Which of 14 crystals that contain cadmium has a band gap of 3.39 eV, within 0.20 eV? The band gap is calculated with HSE06 in VASP 6.6.1, one candidate at a time. The following values of volume per atom for the candidates come from earlier calculations.

| candidate | volume per atom (Å³) |
|---|---|
| Li2CdSnS4 (I-42m) | 22.71 |
| HfCdO3 (R-3) | 13.14 |
| CdCu2GeSe2S2 (C2) | 21.72 |
| CdGeN2 (I-42d) | 13.03 |
| MgZnCd2Te4 (Pm) | 33.24 |
| CsCdF3 (cubic perovskite) | 18.43 |
| Be2Cd3Se4S (I-4m2) | 22.98 |
| CdCu2SnSe2S2 (Fmm2) | 23.11 |
| Cd2Ag4GeSnS8 (Pm) | 24.04 |
| CdTe (wurtzite) | 35.35 |
| CdCu2SnSe4 (I-4) | 24.89 |
| CdAg2SiSe2S2 (C2) | 24.07 |
| Mg5CdO6 (P-6m2) | 11.96 |
| Ga2CdGeAs4 (I-42m) | 24.07 |

Within crystals that contain cadmium, volume per atom and band gap mostly move in opposite directions in earlier results, with a larger volume per atom giving a smaller band gap. This guides which candidate comes next. The first calculation, for Ga2CdGeAs4, gives 0.81 eV. Since the value is too low, Mg5CdO6 follows, with its smaller volume per atom of 11.96 Å³. The result is 3.27 eV. It is therefore the crystal that was sought, and no further candidates need checking.